### Finding a wanted effective hole mass among crystals of four elements

Among 9 crystals of four elements, I wanted to find one with an effective hole mass of 1.56 mₑ, allowing 0.06 mₑ. Rather than calculating all of them, I computed the effective hole mass with r2SCAN in VASP for one candidate after another. Earlier calculations provide the band gap of every candidate, and I collect them here.

| candidate | band gap (eV) |
|---|---|
| Ti2SiGeO8 (C2/m) | 1.6 |
| LaSn2BiO6 (R-3) | 1.5 |
| BaZr2PbO6 (Cmcm) | 3.5 |
| Cd2Pb3Te3Se2 (Cm) | 1.2 |
| NaZr2BiO6 (R3) | 3.7 |
| ZnSnAsP (I2_12_12_1) | 0.8 |
| NbInCS (R3m) | 0.8 |
| K2AgSbS4 (Fddd) | 1.9 |
| Ba3Ta2PbO9 (P6_3/mmc) | 3.4 |

For crystals of four elements, previous results indicate that the effective hole mass is mostly larger when the band gap is larger. This tells me which candidate to take next. The search starts with Cd2Pb3Te3Se2. Its effective hole mass is 0.64 mₑ. This is too low, so I turned to a crystal with a larger band gap: K2AgSbS4, whose band gap is 1.9 eV. It gives 1.58 mₑ. This crystal is the one sought, and two runs were enough to find it.